**Matching a required net spin moment per atom within crystals that contain manganese**

This section searches 14 crystals that contain manganese for a net spin moment per atom of 1.32 μB, with a tolerance of 0.06 μB. Each candidate is calculated in turn with LDA using CP2K. The structures were taken from an earlier relaxation with PBE.

The density of states near the Fermi level of the candidates, as obtained in earlier calculations, is summarised in the following table.

| candidate | DOS within 0.2 eV of the Fermi level (states/eV per atom) |
|---|---|
| Mg2Mn2N (P4/mmm) | 0.79 |
| Mn3Ni3AsP2 (P-6) | 0.76 |
| MnBiO3 (P4mm) | 0.16 |
| Mn2AlSb (P2_1) | 0.59 |
| CaMnPb2 (I4/mmm) | 0.71 |
| Mn2Al4NiAg (Pmmm) | 0.48 |
| MgMn2Al4Ni (Pmmm) | 0.50 |
| MnZn3 (Cu3Au type) | 0.57 |
| MnGa (P2_13) | 0.85 |
| CaMnSi (P4/nmm) | 0.70 |
| Mn2FeGe (Ama2) | 0.88 |
| MnAlNiSi (F-43m) | 0.59 |
| Mn2CoNi (P4/mmm) | 0.67 |
| Mn3Ni3SbP2 (P-6) | 0.82 |

Within crystals that contain manganese, earlier results link a higher density of states near the Fermi level to a larger net spin moment per atom in most cases. The candidates are chosen accordingly. The first candidate is MgMn2Al4Ni, with a net spin moment per atom of 0.60 μB. This result is too low, so the next candidate has a higher density of states near the Fermi level: Mn3Ni3AsP2, with 0.76 states/eV per atom. It gives 0.87 μB. To raise the value, the next candidate is Mn2FeGe, with a higher density of states near the Fermi level of 0.88 states/eV per atom. Its result is 1.35 μB. This is the crystal that was looked for, and the search ends.